We search 12 crystals of space group I-42m for an effective electron mass of 0.84 mₑ, with a tolerance of 0.03 mₑ, calculating one candidate at a time with PBE in VASP. From previous calculations we already know the band gap of each candidate. These values are collected in the following table.

```
candidate	band gap (eV)
Zr3HfO8	4.13
Na3PO4	3.82
BaZrAl2O6	3.01
ZnAl2Se4	1.96
LuYAl2O6	3.84
SrCaZr2O6	3.78
KNa2PS4	2.64
Al4As3P	1.40
BaSrZr2O6	3.48
Hf3SnO8	3.57
RbZr2InO6	1.67
Ga4As3P	0.50
```

In earlier results for crystals of space group I-42m, crystals with a larger band gap have usually had a larger effective electron mass. The search makes use of this trend.

We start with BaSrZr2O6. Its effective electron mass is calculated to be 0.69 mₑ. Too low. A larger band gap should help, so Na3PO4 is next, with a band gap of 3.82 eV. It gives 0.50 mₑ. Contrary to the rule of thumb, Na3PO4 takes us further from the target. Clearly the band gap does not decide everything, but we carry on. To bring the value up, we pick a crystal with a larger band gap: Zr3HfO8, at 4.13 eV. This gives 0.84 mₑ. This crystal meets the requirement, so no further candidates need to be checked.